### Finding the pressure that gives Na3V6N11 (P4bm) the wanted density

To find at which pressure the density of Na3V6N11 (P4bm) comes to 3.5 g/cm³, within 0.1 g/cm³, we ran calculations with PBEsol in the unnamed plane-wave code. Only the settings 0, 2.5, 5 and 10 GPa can be used for the calculations.

The search begins at 0 GPa. The result is 3.2 g/cm³.

With the result too low, the choice of the next setting follows from the fact that pressure raises the density. Running 2.5 GPa gives 3.3 g/cm³.

The last step went the right way but not far enough, so the next run is at 5 GPa, further on. It gives 3.5 g/cm³.

This meets the tolerance, and no further runs are needed.